# Finding the biaxial strain in the (001) plane that gives Ti2Ta2Si3Ge (Pmm2) a target density

For Ti2Ta2Si3Ge (Pmm2), the biaxial strain in the (001) plane is varied until the density reaches 8.26 g/cm³ within 0.01 g/cm³. All runs use PBEsol in VASP. Calculations can be performed at 0, +1.2, +2.4 and +3.6 % only.

A first calculation at +3.6 % gives 8.12 g/cm³. The result is too low, and because stretching a crystal usually lowers its density, the search moves to +1.2 %. This run gives 8.26 g/cm³. With this result inside the tolerance, the workflow finishes after two runs.